## Searching films with (010) faces for a target ionisation energy

The aim was to find, among 10 films with (010) faces, a crystal with an ionisation energy of 7.368 eV within 0.100 eV. Calculations used r2SCAN in the unnamed plane-wave code, one candidate after another.

Earlier calculations provide the mean nearest-neighbour distance for all candidates. The table lists them.

| candidate | crystal structure | film | mean nearest-neighbour distance (Å) |
|---|---|---|---|
| TiO2(010) | Pbca | 13.9 Å | 1.8666 |
| Ba3P4(010) | Fdd2 | 13.8 Å | 2.6490 |
| Al2Ga2AsP3(010) | Cm | 9.8 Å | 2.3509 |
| Mg3Zn2O5(010) | Immm | 6.4 Å | 2.0981 |
| AlBN2(010) | Pmc2_1 | 5.0 Å | 1.5752 |
| Al2In2PN3(010) | Cm | 7.0 Å | 1.9575 |
| LaTaO4(010) | P2/c | 11.3 Å | 1.9803 |
| AlGaIn2P4(010) | Cm | 8.0 Å | 2.3895 |
| HfO2(010) | Pnma | 4.9 Å | 2.0060 |
| YNbO4(010) | C2/c | 5.5 Å | 1.9083 |

Earlier results for films with (010) faces show that those with a larger mean nearest-neighbour distance mostly have a lower ionisation energy. We used this to guide the choice. Ba3P4(010) was calculated first. It gives 2.850 eV. To raise the result, we chose TiO2(010), whose mean nearest-neighbour distance is smaller (1.8666 Å). This gives 8.102 eV. A straight line through the last two results points to a mean nearest-neighbour distance near 1.9759 Å. The nearest candidate left is LaTaO4(010) (1.9803 Å), and it gives 7.032 eV. A linear estimate places the target near a mean nearest-neighbour distance of 1.9446 Å. The closest remaining candidate is Al2In2PN3(010), with 1.9575 Å, which gives 5.590 eV. The result for Al2In2PN3(010) moved away from the target, against the rule of thumb. The mean nearest-neighbour distance is not all that counts. To raise the result, we chose YNbO4(010), whose mean nearest-neighbour distance is smaller (1.9083 Å). This gives 7.408 eV. The result is within the tolerance, so the search ends with this crystal after five runs.